The question was at which biaxial strain in the (001) plane the mean nearest-neighbour distance of Y3Sc4N7 (C2/m) would be 2.2778 Å, with a tolerance of 0.0030 Å. It was answered by runs with PET-OMat-S+D3(BJ) in UPET 0.3.1. The runs were restricted to the following settings: -3.6, -2.4, -1.2 and 0 %.

At -1.2 %, the starting point, the result was 2.2642 Å. The result up to this point was too low. Because stretching a crystal usually moves its atoms apart, the setting was changed to 0 %. This gave 2.2796 Å. The target was reached at 0 %, where the result was 2.2796 Å. In total, two runs were made.